At which biaxial strain in the (001) plane does the band gap of InP (zinc blende) reach 1.142 eV, within 0.010 eV? This is determined by calculations with HSE06@PBE in GPAW. Prior to these calculations, all structures were relaxed with PBEsol. No settings other than -0.75, 0, +0.75 and +1.5 % were considered in the calculations.

The value obtained in the first run, at 0 %, is 1.332 eV. As the value is too high and a single run gives no direction, a further run at +1.5 % is required. It gives 1.146 eV. This value lies within the tolerance, so the search was concluded after two runs.